The objective is to find, among 10 crystals of space group Imm2, a crystal whose minimum direct gap is 0.66 eV within 0.09 eV. Each candidate is calculated separately with PBEsol in Quantum ESPRESSO.

The candidates and their formation energy, as obtained in earlier calculations, are listed in the table below.

| candidate | formation energy (eV/atom) |
|---|---|
| MgZn3CdSe5 | −0.7380 |
| Zn6CdO7 | −1.3890 |
| Al2Ga3Sb3As2 | −0.1892 |
| Al2GaSb2P | −0.2050 |
| ZnSiO3 | −2.1857 |
| AlGa2In2As5 | −0.2716 |
| BaSi6N8 | −1.2796 |
| Ga5P4N | −0.3486 |
| Al4AgAu3O8 | −1.9793 |
| YSc2GaN4 | −1.4624 |

Within crystals of space group Imm2, earlier results show a smaller minimum direct gap for most of those with a higher formation energy. This serves as a guide in choosing among the candidates.

A first calculation, for YSc2GaN4, gives 0.30 eV. To raise the result, the next crystal has a lower formation energy: Al4AgAu3O8, at −1.9793 eV/atom. Its calculation gives 0.72 eV. This crystal matches the target of 0.66 eV within the tolerance. The search ends after two runs.